Sought: a crystal among 10 crystals of four elements whose band gap is 1.857 eV, within 0.200 eV. The band gap is obtained with HSE06@PBE in GPAW 26.7.0, for one candidate at a time. The geometries were taken from an earlier relaxation with r2SCAN.

For all candidates, the mean atomic mass is known beforehand. The values are listed below.

| candidate | structure | mean atomic mass (u) |
|---|---|---|
| Ba2GeSe2S2 | P2_1/m | 81.3 |
| MgCd2C3N6 | C2/m | 30.8 |
| BaCdAsF | P4/nmm | 85.9 |
| KYSn2O6 | P4/mmm | 46.1 |
| ZrSnPb2S6 | Cm | 81.7 |
| Y2SiGeO7 | Cm | 35.5 |
| Ba4Zr3HfS12 | P-1 | 69.3 |
| Al3InSbP3 | Pmm2 | 51.3 |
| CsRb3Na2O6 | Pmm2 | 44.3 |
| LuYSi2O7 | C2 | 39.3 |

A trend known from earlier results for crystals of four elements was used: a higher mean atomic mass mostly goes with a smaller band gap.

Y2SiGeO7 is calculated first. A band gap of 6.307 eV is obtained. Since the value is too high, a candidate with a higher mean atomic mass is chosen. BaCdAsF (85.9 u) gives 1.639 eV. A straight line through the last two results puts the target at a mean atomic mass of about 83.5 u. Of the remaining candidates, ZrSnPb2S6 comes closest with 81.7 u, and it gives 1.919 eV. The target of 1.857 eV is matched within the tolerance by this crystal, and the search was closed after three runs.